13 crystals that contain gallium. Looking for a band gap of 2.48 eV (within 0.10 eV). One calculation per candidate, LAK in VASP. Structures were relaxed beforehand with a different method, PBE. Table of candidates with their known mean atomic mass:

```
candidate          mean atomic mass (u)
AlGa2InSb4 (P1)                      96
Ga2O3 (R-3c)                         37
GaCu3Ag3Sb (R3m)                     88
Ga5As4P (R3m)                        68
Ga5AsP2N2 (Cm)                       51
Ga2O3 (C2/m)                         37
Ga4InAs5 (R3m)                       77
AlGa2N3 (P6_3mc)                     35
Al2GaSb2As (P3m1)                    74
Al3GaSb2P2 (R3m)                     57
Al6GaSbAs6 (Imm2)                    57
Sc2AlGaO6 (R3)                       28
GaN (wurtzite)                       42
```

For crystals that contain gallium, a higher mean atomic mass mostly goes with a smaller band gap. That is from earlier results. We use it to pick the next candidate. Run 1 is Sc2AlGaO6. Its band gap comes out at 5.07 eV. Too high. Next comes Ga5As4P, whose mean atomic mass is higher at 68 u. Its result is 1.26 eV. Too low a result points to a lower mean atomic mass, and Ga5AsP2N2, at 51 u, is calculated next, yielding 0.00 eV. Ga5AsP2N2 moved away from the target, against the rule of thumb. So mean atomic mass is not all that counts. Search continues. Under target, so lower mean atomic mass next. Candidate Ga2O3 (R-3c), mean atomic mass 37 u. Result: 3.33 eV. From the last two results, a straight line points to a mean atomic mass of about 41 u. Ran GaN (42 u): 2.50 eV. That matches the target of 2.48 eV. This is the crystal we looked for.